We sought the biaxial strain in the (0001) plane at which the in-plane stress of SrMg2Sb2 (P-3m1) reaches -2.170 GPa, within 0.200 GPa, using r2SCAN calculations in VASP 6.6.1. Runs can be carried out only at -2, -1, +1 and +2 %, with no intermediate settings.

The first run, at -1 %, gives -1.009 GPa.

So far the value is too high. It is known that more stretching needs more tensile stress, and the search therefore continues with -2 %, for which we obtain -2.091 GPa.

This agrees with the target of -2.170 GPa within the tolerance, and the search therefore ends here.